Among 8 crystals that contain calcium, the one with a minimum direct gap of 4.9 eV, within 0.2 eV, is sought. The minimum direct gap is calculated with vdW-DF-cx in SIESTA 5.4.2 for one candidate at a time.

Values of formation energy from earlier calculations are given for each candidate in the following table.

```
candidate         formation energy (eV/atom)
CaSiF6 (Fm-3m)                       -3.4769
CaTiF6 (Fm-3m)                       -3.7661
Ca3SbN (Pm-3m)                       -1.3763
CaHfF6 (Fm-3m)                       -3.9717
CaZrF6 (Fm-3m)                       -3.9336
CaZnTe2 (R-3m)                       -0.8882
CaAl2S4 (spinel)                     -1.5571
Ca2Zn5O7 (R3m)                       -2.0317
```

In earlier results for crystals that contain calcium, the minimum direct gap is mostly smaller when the formation energy is higher. The selection of candidates is based on this.

1. A first calculation is made for CaZnTe2, yielding 1.2 eV.
2. This result is below the target, so a crystal with a lower formation energy is taken next: Ca2Zn5O7, whose formation energy is -2.0317 eV/atom. It gives 1.2 eV.
3. A lower formation energy is sought in the next candidate because the last result lies below the target. This leads to CaTiF6, with -3.7661 eV/atom, which gives 4.8 eV.

For CaTiF6, the calculated value of 4.8 eV is sufficiently close to the target, so no further candidates are needed.